### The Debye temperature of ZnO (zinc blende) as a function of pressure: locating the target

We want the pressure at which the Debye temperature of ZnO (zinc blende) comes to 378.54 K, give or take 1.00 K, and we are finding it with PBEsol in VASP. The available settings are 0, 1.5, 3 and 6 GPa, and nothing in between can be run.

First up is the run at 6 GPa, which gives 365.21 K. A value that is too low from the very end of the range narrows things down to one side. Our next run therefore used 3 GPa, and it returned 377.92 K. This is close enough to the target of 378.54 K, and we stop after two runs.